Using PBE in VASP, I searched for the biaxial strain in the (0001) plane at which the band gap of LuYAl2O6 (P-3m1) equals 3.526 eV, within a tolerance of 0.010 eV. Please keep in mind that the runs are restricted to -1, 0, +1 and +2 %.

A first run at 0 % gave a value of 3.599 eV. The result is too high, but a single run cannot indicate the direction. A second run at +2 % gave 3.458 eV. The last two runs, joined by a straight line, suggest about +1.0 %. At +1 %, the nearest setting available, the result was 3.528 eV. As this is within the tolerance, no further runs were needed. The search took three runs in total.